## Finding a crystal with a target mean nearest-neighbour distance among crystals of three elements

Among 13 crystals of three elements, I look for a mean nearest-neighbour distance of 2.9413 Å within 0.0400 Å. Each candidate is calculated in turn with vdW-DF-cx in SIESTA.

I use the known mean atomic mass of the candidates, given below, to guide the search.

| candidate | structure | mean atomic mass (u) |
|---|---|---|
| AlGa2N3 | P3m1 | 35 |
| TaNbS5 | Amm2 | 62 |
| ScInN2 | R-3m | 47 |
| WSnTe4 | P-6m2 | 135 |
| Ti2Br3Cl5 | P1 | 51 |
| Ca2MgTe3 | Cc | 81 |
| Ni3Cu3Sn2 | Amm2 | 76 |
| La2SO2 | P-3m1 | 68 |
| CoSiGe | half-Heusler | 53 |
| K2NiF4 | I4/mmm | 30 |
| ZnAl2S4 | spinel | 35 |
| Fe2NiPt | Pmmm | 91 |
| BiVO4 | Cmmm | 54 |

Among crystals of three elements, a higher mean atomic mass has mostly gone with a larger mean nearest-neighbour distance in earlier results, and I rely on this to choose among the candidates.

A first calculation for Ca2MgTe3 yields 2.8955 Å.

Too low. A crystal with a higher mean atomic mass comes next, namely Fe2NiPt at 91 u, which gives 2.4957 Å.

With Fe2NiPt, the value moved away from the target. Evidently the mean atomic mass is not the only factor at play. Since the value is too low, the next candidate should have a higher mean atomic mass. I take WSnTe4 (135 u), which yields 2.9465 Å.

I therefore take this crystal as the one I was looking for, since its result meets the target within the tolerance. In total I made three runs.